**Locating the biaxial strain in the (110) plane at which CoN (zinc blende) reaches the wanted in-plane stress**

Task for CoN (zinc blende): tune the biaxial strain in the (110) plane until the in-plane stress hits 5.49 GPa, within 0.50 GPa. All runs use PBEsol in GPAW 26.7.0. The only settings we can calculate are -2, -1, +1 and +2 %.

The run at -2 % gives -5.21 GPa. The value so far is too low. Since more stretching needs more tensile stress, the next run moves to +1 %, which gives 2.80 GPa. A straight line through the last two runs reaches the target at about +2.0 %. The nearest available setting is +2 %, and it gives 5.68 GPa. The value is close enough to 5.49 GPa, so the search closes after three runs.